Finding the thickness of a film with (110) faces at which Ti2N (rutile) reaches a target density of states near the Fermi level

Target: a density of states near the Fermi level of 0.785 states/eV per atom (tolerance 0.009 states/eV per atom) for Ti2N (rutile), to be reached by adjusting the thickness of a film with (110) faces. Method r2SCAN, code unnamed. The available settings are 3.5, 6.9, 10.4 and 13.9 Å, and runs at any other setting are not possible.

Run 1, at 13.9 Å: 0.663 states/eV per atom.

Too low at the extreme setting, so the next run moves inward. At 6.9 Å the result is 0.785 states/eV per atom. That meets the target of 0.785 states/eV per atom. Search complete.